Among 13 crystals of four elements, one is wanted with a mean nearest-neighbour distance of 1.8966 Å, give or take 0.0300 Å. The mean nearest-neighbour distance comes from PBEsol calculations in the unnamed plane-wave code, run for one candidate at a time. For every candidate, the mean atomic mass is known in advance. Here it is:

```
candidate   structure  mean atomic mass (u)
NbWSi2C4         P3m1                    48
MgHgH3F          Amm2                    41
BeCd3Se2S2       Cmm2                    71
PtPbTeSe       P4/mmm                   152
KAuRe2O8          I-4                    61
CdCu2GeTe4      I-42m                   103
GeSnPb2C2        Imm2                   105
ZrHfTi2N4        P4mm                    53
W2MoSi4Ge2       Fmm2                    80
Ba3Ti2SnO9      P-3m1                    51
ZrInCdNi2        Cmmm                    87
Al6Sb2AsP3       P3m1                    48
Al3InSb3As         Pm                    79
```

Among crystals of four elements, a higher mean atomic mass has mostly gone with a larger mean nearest-neighbour distance in earlier results. That is a useful guide for picking the next candidate. The first candidate is CdCu2GeTe4, and its mean nearest-neighbour distance comes out as 2.5870 Å. To bring the value down, a crystal with a lower mean atomic mass is needed. MgHgH3F, with a mean atomic mass of 41 u, gives 1.8955 Å. The result falls within the tolerance, so this crystal is the answer and no more candidates need checking.